The question is which of 10 films that contain lead has an ionisation energy of 7.25 eV, within 0.09 eV. I calculated the ionisation energy with PBE in GPAW 26.7.0, one candidate at a time.

Here is the band gap for each candidate, taken from earlier calculations:

\begin{tabular}{lrrr}
\hline
candidate & crystal structure & film & band gap (eV) \\
\hline
K2SiPbTe4(010) & C2/m & 6.3 Å & 0.2 \\
YPbPS(110) & P4/mmm & 5.8 Å & 0.3 \\
SrPbTe2(11-20) & R-3m & 7.1 Å & 0.6 \\
K2Pb2SbP(11-20) & P3m1 & 8.9 Å & 0.4 \\
CdPbSeS(11-20) & R3m & 4.1 Å & 1.9 \\
SnPbSe2(100) & P4/nmm & 4.3 Å & 1.3 \\
PbSb2O6(11-20) & P-31m & 10.8 Å & 2.3 \\
SnPbO2(110) & Imma & 7.9 Å & 1.4 \\
Pb3TeSeS(010) & Imm2 & 6.3 Å & 1.3 \\
CsPbBr3(100) & I4/mcm & 4.2 Å & 1.9 \\
\hline
\end{tabular}

What helps here is that, in earlier results for films that contain lead, a larger band gap has mostly come with a higher ionisation energy. So the band gap can guide which one to check. First up: CsPbBr3(100), with an ionisation energy of 5.89 eV. That's below the target. Next is PbSb2O6(11-20), whose band gap is larger at 2.3 eV, and it gives 7.20 eV. It's within the tolerance, so this is the one. Total: two runs.